## Crystals of two elements: selection by maximum zone-centre phonon frequency without LO shift

Among 10 crystals of two elements, we look for one with a maximum zone-centre phonon frequency without LO shift of 88.4 cm⁻¹ ± 8.0 cm⁻¹. Candidates are calculated one by one with MACE-MPA-0 in MACE 0.3.16.

From earlier calculations, the candidates have the following volumes per atom:

| candidate | structure | volume per atom (Å³) |
|---|---|---|
| NbSi | Cmmm | 15.81 |
| Al5Cu | P-3m1 | 15.55 |
| HfNi2 | cubic Laves | 13.89 |
| YPt3 | Cu3Au type | 17.77 |
| NbCu | CsCl type | 15.23 |
| Ag3Sn | Cu3Au type | 19.59 |
| Al7Ag | Pmmm | 16.58 |
| InSn | CsCl type | 27.35 |
| CuAg | P2_1/m | 15.12 |
| MgNb | CsCl type | 18.70 |

In earlier results for crystals of two elements, volumes per atom and maximum zone-centre phonon frequencies without LO shift mostly move in opposite directions. A larger volume per atom thus suggests a lower maximum zone-centre phonon frequency without LO shift.

CuAg is calculated first and gives 196.6 cm⁻¹.

The value exceeds the target, so the choice moves to a larger volume per atom. MgNb (18.70 Å³) gives 295.1 cm⁻¹.

Here the rule of thumb fails: MgNb moved the result away from the target. Volume per atom is not the whole story. The search goes on. To lower the result, the next crystal has a larger volume per atom: InSn, 27.35 Å³, giving 87.5 cm⁻¹.

With this result the target 88.4 cm⁻¹ is met, and this crystal is the answer.